**Finding the share of Fe replaced by Ta at which Fe (bcc) has a given density of states near the Fermi level**

Exercise: at which share of Fe replaced by Ta does the density of states near the Fermi level of Fe (bcc) reach 0.707 states/eV per atom, within 0.004 states/eV per atom? We answer this with calculations using r2SCAN in GPAW. The crystal structures were relaxed beforehand with PBEsol. The runs can be done at 0, 3.12, 6.25 and 12.5 %. No other settings are possible.

We start at 0 %. The result is 0.773 states/eV per atom. The first run used a setting at one end of the range, and its value is too high. Only settings on one side remain. The next run uses 3.12 %. It gives 0.706 states/eV per atom. The result lies within the tolerance. We are done after two runs.